Which of 13 crystals that contain oxygen has an electronic permittivity of 4.47, within 0.10? The electronic permittivity was calculated for one candidate at a time with PBEsol in the unnamed code.

The table below gives, for each candidate, the minimum direct gap obtained in earlier calculations.

| candidate | structure | minimum direct gap (eV) |
|---|---|---|
| SrTiO3 | I4/mcm | 1.98 |
| SiGeO4 | I4_1md | 3.02 |
| SiO2 | P3_221 | 6.01 |
| LuScB2O6 | R-3 | 4.49 |
| RbReO4 | I4_1/a | 4.31 |
| K2BiSbO4 | C2 | 1.65 |
| LiTaO3 | R3c | 3.82 |
| HgO | P3_221 | 1.56 |
| AlAgO2 | P6_3/mmc | 2.62 |
| ZnAlGaO4 | R3m | 1.90 |
| InPO4 | I4_1/amd | 3.11 |
| GeO2 | rutile | 1.57 |
| LaAlO3 | R-3c | 3.97 |

For crystals that contain oxygen, earlier results indicate that the electronic permittivity is mostly lower where the minimum direct gap is larger. The choice of candidates follows this tendency.

The search begins with ZnAlGaO4, which gives 4.00. The value lies below the target. HgO, whose minimum direct gap is smaller at 1.56 eV, is therefore calculated next and gives 5.98. To lower the result, a candidate with a larger minimum direct gap is needed. K2BiSbO4, at 1.65 eV, gives 4.17. As the result falls short of the target, the search moves to a smaller minimum direct gap. The next candidate, GeO2 (1.57 eV), yields 4.47. This is the crystal that was looked for, and the search concludes after four runs.